### Finding the biaxial strain in the (001) plane that gives GaSb (zinc blende) a chosen strain normal to the plane

We want to know at which biaxial strain in the (001) plane the strain normal to the plane of GaSb (zinc blende) comes to −1.855 %, allowing a deviation of 0.200 %. Calculations with PBEsol in Quantum ESPRESSO give the answer. The set of allowed settings is limited to -2, -1, +1 and +2 %.

A first calculation at −1 % yields 0.828 %.

We know that a crystal that is stretched in a plane usually gets thinner across it. With the current value too high, this points to +2 % as the next setting, which gives −1.872 %.

That is close enough to −1.855 %, and no further runs are needed.

For exactly −1.855 %, interpolation between the runs gives a setting of about +1.98 %.